For ZrHf3O8 (I-42m), which biaxial strain in the (001) plane gives a mean nearest-neighbour distance of 2.071 Å, within 0.002 Å? I find out by running r2SCAN calculations in the unnamed code. You can choose among -2, -1, 0, +1 and +2 %, since these are the settings at which runs can be done.

My first run, at 0 %, gives 2.060 Å. With the value too low, I look at what we know: stretching a crystal usually moves its atoms apart. This points me to +2 %, and that run gives 2.080 Å. I fit a straight line to the last two runs and read off about +1.1 %. The run at +1 %, the nearest available setting, gives 2.070 Å. That is within the tolerance, which ends the search.